At what strain along [11-20] under uniaxial stress does the uniaxial stress of AlGaPN (P3m1) reach -3.55 GPa within 0.30 GPa? Runs with LDA in CP2K settle this. Calculations are available only at -2.4, -1.2, +1.2 and +2.4 %, so the answer must be chosen from these settings.

Starting at -1.2 % gives -1.48 GPa. Because more stretching needs more tensile stress, a value that is too high calls for a move to -2.4 %. That setting gives -3.51 GPa. With this result inside the tolerance, the search stops.